# Finding the thickness of a film with (110) faces that gives CdS (zinc blende) a chosen band gap

The aim is to find the thickness of a film with (110) faces that brings the band gap of CdS (zinc blende) to 1.852 eV, to within 0.010 eV. Each run is a calculation with SCAN in VASP 6.6.1. The geometries come from an earlier relaxation with r2SCAN. Calculations are available only at 6.2, 8.2, 10.3 and 12.4 Å.

Starting at 10.3 Å, the result is 1.927 eV. As the value exceeds the target and the direction is not yet known, the next run is at 6.2 Å. It gives 2.107 eV. The last step led away from the target, so 12.4 Å, on the opposite side, comes next. It gives 1.857 eV. The target is reached within the tolerance, and the search finishes here.

The following table gives every run mentioned above, listed in the order they were made.

\begin{tabular}{lr}
\hline
thickness (Å) & band gap (eV) \\
\hline
10.3 & 1.927 \\
6.2 & 2.107 \\
12.4 & 1.857 \\
\hline
\end{tabular}